This search looks for a crystal with an electron affinity of 4.41 eV, within 0.04 eV, among 9 films that contain tellurium. Each candidate in turn gets a PBE calculation in the unnamed code.

The table below collects the band gap of the candidates from earlier calculations.

```
candidate           crystal structure    film  band gap (eV)
B2Te5(100)                       I4/m  12.0 Å            0.6
Cd2Hg2Te3Se(11-20)                R3m   6.9 Å            1.0
CdHg4TeSe4(010)                  Imm2   6.7 Å            0.6
ZnTe(110)                 zinc blende   8.7 Å            1.7
ZnCdTeSe(11-20)                   R3m  19.7 Å            1.0
ZnHg2TeS2(100)                   Imm2   4.3 Å            1.6
Mg2Cd2TeSe3(11-20)               P3m1   4.4 Å            2.5
Mg5TeSe3S(100)                   Imm2   6.4 Å            2.0
Na4MgTe2Cl2(100)               I4/mmm  11.8 Å            1.4
```

For films that contain tellurium, earlier results indicate that the band gap and the electron affinity mostly move in opposite directions. The search therefore picks candidates by their band gap.

The search begins with Cd2Hg2Te3Se(11-20). Its electron affinity comes out at 4.26 eV. The result lies below the target. We move to a smaller band gap and take B2Te5(100) (0.6 eV), which yields 4.44 eV. This crystal is the one the search looks for, so the search ends here.